Cs2Ge2Br3Cl3 (Cm): which share of Cl replaced by I gives a lattice parameter b of 7.699 Å, to within 0.010 Å? Calculations with LDA in GPAW 26.7.0 should answer this. We are restricted to 0, 33.3, 66.7 and 100 %. Any other setting cannot be run.

Began at 66.7 % and got 7.723 Å. Result above target, direction not yet known. A further run at 0 % gives 7.462 Å.

Target bracketed by 0 % and 66.7 %. Run at 33.3 % in between gives 7.695 Å. Inside the tolerance, so search finished. Total: three runs. Interpolated between runs: 7.699 Å exactly at roughly 38.1 %.

The table below gives every run, in the order carried out.

```
share replaced (%)  b (Å)
66.7                7.723
0                   7.462
33.3                7.695
```